A search over crystals of three elements for a given minimum direct gap

Which of 14 crystals of three elements has a minimum direct gap of 2.9 eV, within 0.2 eV? The minimum direct gap is calculated for one candidate at a time, with r2SCAN in the unnamed code. Structural relaxation was carried out beforehand, with PBEsol.

The table below lists the candidates together with their mean atomic mass, which is already known.

| candidate | structure | mean atomic mass (u) |
|---|---|---|
| Si3CO8 | C2 | 18.7 |
| ZnGeO3 | R-3 | 37.2 |
| ZnPb6S7 | R-3m | 109.5 |
| HfSi2O6 | C222 | 36.7 |
| WSnO5 | Amm2 | 54.6 |
| TaSbO4 | I-4m2 | 61.1 |
| NbSbO4 | Cmmm | 46.4 |
| Ta3NbO10 | Pm | 56.8 |
| Al4SbP3 | R3m | 40.3 |
| HfTiSe4 | Pc | 90.4 |
| Cs4P2S5 | Cm | 68.5 |
| Hf3TiO8 | Pmm2 | 59.3 |
| Zr4SiO10 | R-3m | 36.9 |
| MgZnO2 | P-4m2 | 30.4 |

Earlier results for crystals of three elements show that those with a higher mean atomic mass mostly have a smaller minimum direct gap. This guides the choice of the next candidate.

The search opens with NbSbO4. Its minimum direct gap is 0.6 eV.

This is too low, so a crystal with a lower mean atomic mass is chosen next: Si3CO8, with a mean atomic mass of 18.7 u. It gives 6.6 eV.

A linear estimate from the last two results suggests a mean atomic mass of about 35.8 u. The closest remaining candidate is HfSi2O6, at 36.7 u, which yields 5.8 eV.

This is too high, so a crystal with a higher mean atomic mass is chosen next: Al4SbP3, with a mean atomic mass of 40.3 u. It gives 1.1 eV.

The value is below the target, which points to a lower mean atomic mass. Accordingly, Zr4SiO10 (mean atomic mass 36.9 u) is calculated and gives 3.0 eV.

The result falls within the tolerance, and the search among the crystals stops here after five runs.